Which of 10 crystals of space group I-42m has a formation energy of -1.120 eV/atom, within 0.030 eV/atom? The formation energy is calculated with PET-MAD-S 1.6 in UPET 0.3.1, one candidate at a time.

Already available for all candidates is the mean atomic mass:

| candidate | mean atomic mass (u) |
|---|---|
| In4GeSb2Se | 106.8 |
| Si3Ge4Sn | 61.7 |
| MgZn3Se4 | 67.0 |
| MgZn3S4 | 43.6 |
| MgZn3Te4 | 91.4 |
| AlGaIn2S4 | 56.8 |
| NbV8MoSi6 | 47.8 |
| Na2CdSiS4 | 39.3 |
| CdCu2GeSe4 | 78.5 |
| Be2AlCuS4 | 29.6 |

Among crystals of space group I-42m, earlier results indicate that a higher mean atomic mass mostly goes with a higher formation energy. The choice of candidates was guided by this. The search begins with Na2CdSiS4, which gives -1.067 eV/atom. Since the result is too high, Be2AlCuS4 follows, its mean atomic mass being lower at 29.6 u. It gives -1.104 eV/atom. This crystal is the one sought, and the search ends here.